Among 12 crystals of space group P-6m2, a crystal with a maximum zone-centre phonon frequency without LO shift of 432.0 cm⁻¹, within 20.0 cm⁻¹, was sought. Candidates were calculated one after another using MACE-MPA-0 in MACE. The table below gives the known mean atomic mass of each candidate.

| candidate | mean atomic mass (u) |
|---|---|
| Ti4AlInN2 | 45.2 |
| Al2Ni7Sn2 | 63.8 |
| BaPbP | 125.2 |
| BaCaO2 | 52.4 |
| Ba2Zr2Te3Se3 | 107.7 |
| Mg2PCl | 28.8 |
| W2MoN3 | 84.3 |
| CaCdAsI | 88.6 |
| TaVSi2 | 72.0 |
| PtIr9 | 192.5 |
| TaV3C4 | 47.7 |
| MgHfIn2O6 | 52.8 |

In earlier results for crystals of space group P-6m2, a lower maximum zone-centre phonon frequency without LO shift was mostly found where the mean atomic mass was higher. This trend guided the search.

Starting with Ti4AlInN2, the result was 512.6 cm⁻¹. Being too high, the value called for a crystal with a higher mean atomic mass. Al2Ni7Sn2, at 63.8 u, was chosen and gave 289.7 cm⁻¹. The last two results, joined by a straight line, suggested a mean atomic mass of about 51.9 u. The next run was therefore for BaCaO2, at 52.4 u, and gave 429.4 cm⁻¹. With a result within the tolerance around the target of 432.0 cm⁻¹, this crystal was taken as the match after three runs.